This memo tracks a search over 11 films with (001) faces. Target electron affinity: 6.54 eV, within 0.20 eV. Runs use PBE+D3 in CP2K, one crystal at a time. From earlier calculations, the mean nearest-neighbour distance of every candidate is known. It is listed below.

\begin{tabular}{lrrr}
\hline
candidate & crystal structure & film & mean nearest-neighbour distance (Å) \\
\hline
MgCdO2(001) & – & 8 Å, Cd at the surface & 2.09 \\
KI(001) & – & 10 Å, K at the surface & 3.50 \\
AlNO4(001) & P2\_1 & 7.9 Å & 1.40 \\
Cs2KI3(001) & – & 10 Å, Cs at the surface & 3.52 \\
GeO2(001) & P4\_12\_12 & 9.0 Å & 1.74 \\
Rb2KI3(001) & – & 10 Å, Rb at the surface & 3.50 \\
TeO2(001) & P4\_32\_12 & 5.6 Å & 1.96 \\
SnO2(001) & Pa-3 & 5.1 Å & 2.05 \\
MgO(001) & – & 8 Å, Mg at the surface & 2.08 \\
MgZnO2(001) & – & 8 Å, Zn at the surface & 2.08 \\
SrCO3(001) & Pnma & 12.7 Å & 1.56 \\
\hline
\end{tabular}

In earlier results for films with (001) faces, mean nearest-neighbour distance and electron affinity mostly move in opposite directions. A larger mean nearest-neighbour distance points to a smaller electron affinity. The next candidate is picked on that basis.

First candidate: Rb2KI3(001). Its electron affinity is 1.44 eV.

Below target. Next candidate: GeO2(001), whose mean nearest-neighbour distance is smaller at 1.74 Å. Result: 5.90 eV.

By a straight line through the last two results, the target lies near 1.49 Å in mean nearest-neighbour distance. SrCO3(001) is closest at 1.56 Å. It gives 0.59 eV.

SrCO3(001) breaks the rule of thumb. Its result is further from the target, so the mean nearest-neighbour distance alone is not enough. The search continues. To bring the value up, AlNO4(001) is chosen for its smaller mean nearest-neighbour distance of 1.40 Å. It yields 6.63 eV.

This is the crystal in question, and the search is done.